We look for the biaxial strain in the (100) plane that brings the volume per atom of VTeO4 (P2_1/c) to 12.887 Å³, within 0.010 Å³, using r2SCAN calculations in VASP. The accessible settings are limited to 0, +0.5, +1 and +1.5 %.

Starting at 0 %, the result is 12.724 Å³. The result so far is too low. As stretching a crystal usually gives it more volume, the search moves to +0.5 %, which yields 12.804 Å³. Drawing a straight line through the last two results puts the target near +1.02 %. The run at +1 %, the nearest setting, gives 12.885 Å³. This matches the target of 12.887 Å³ within the tolerance, so the search ends after three runs.

The table lists every run, in order of execution.

```
strain (%)	volume per atom (Å³)
0	12.724
0.5	12.804
1	12.885
```